**Finding the pressure that gives MgGeO2 (C2/m) a chosen minimum direct gap**

I want to find the pressure at which MgGeO2 (C2/m) has a minimum direct gap of 2.78 eV, within 0.01 eV. For this I use rev-vdW-DF2 in VASP. Keep in mind that the only settings I am able to compute are 0, 5, 10 and 20 GPa.

At 0 GPa I obtain 2.67 eV.

Since the first run sat at the edge of the range and fell short, I can only move in one direction. I take 5 GPa and obtain 2.72 eV.

The linear estimate from the last two runs is about 11.0 GPa. The nearest setting I can use is 10 GPa, and there I obtain 2.74 eV.

If the value changed linearly, the target would be reached at about 20.0 GPa. The closest available setting is 20 GPa. It gives 2.78 eV.

That is within the tolerance, so I stop here.